**Target mean nearest-neighbour distance of CdSe (zinc blende): search over strain along [110] under uniaxial stress**

Calculations with r2SCAN in the unnamed code were used to determine the strain along [110] under uniaxial stress at which the mean nearest-neighbour distance of CdSe (zinc blende) reaches 2.647 Å, within 0.001 Å. No settings other than -3, -1.5, 0, +1.5 and +3 % were considered in the calculations.

First, a run at 0 % is performed, giving 2.656 Å. The next run used -1.5 %, which gave 2.651 Å. This setting was chosen on the side indicated by physics, since stretching a crystal usually moves its atoms apart and the preceding value was too high. The target is estimated at about -2.7 % by a straight line through the two latest runs. The nearest setting that can be used is -3 %, and it gives 2.646 Å. This value lies within the tolerance, so the search was concluded after three runs.